# Sn (diamond) and the pressure needed for a target mean nearest-neighbour distance

At which pressure does the mean nearest-neighbour distance of Sn (diamond) reach 2.862 Å, within 0.002 Å? Calculations with PBE in GPAW 26.7.0 answer this. We can compute the crystal only at 0, 0.5, 1 and 2 GPa.

At 1 GPa, the calculation returns 2.849 Å. The current value is too low. It is known that pressure usually brings the atoms closer together, so the search shifts to 0.5 GPa and finds 2.861 Å. The value falls inside the tolerance around the target, which ends the search after two runs.